At which pressure does the mean nearest-neighbour distance of AlGaO3 (R-3) reach 1.863 Å, within 0.002 Å? Calculations with PET-OMAD-S in UPET answer this. Keep in mind that the crystal can be computed at 0, 4, 8 and 12 GPa only.

We start at 0 GPa. The result is 1.884 Å. It is known that pressure usually brings the atoms closer together. Since the value so far is too high, this points the search toward 4 GPa, and that setting gives 1.873 Å. A straight line through the last two runs reaches the target at about 7.6 GPa. The nearest available setting is 8 GPa, which gives 1.863 Å. This is within the tolerance of the target, so the search ends here.